**Adjusting the thickness of a film with (001) faces to set the surface energy of PtGe (Pnma)**

Using PBEsol in GPAW 26.7.0, we look for the thickness of a film with (001) faces that gives PtGe (Pnma) a surface energy of 1.374 J/m², within 0.003 J/m². We are restricted to the settings 6.1, 9.1, 12.1 and 15.2 Å, since these are the only ones for which calculations can be run.

At 15.2 Å, the starting point, the result is 1.386 J/m². A value that is too high at the very edge of the range leaves only one side to search. Of the settings on that side, 12.1 Å comes next. It gives 1.383 J/m². This is closer, but not yet close enough. Going further in the same direction, to 9.1 Å, we obtain 1.375 J/m². This lies within the tolerance of the target, so the search ends after three runs.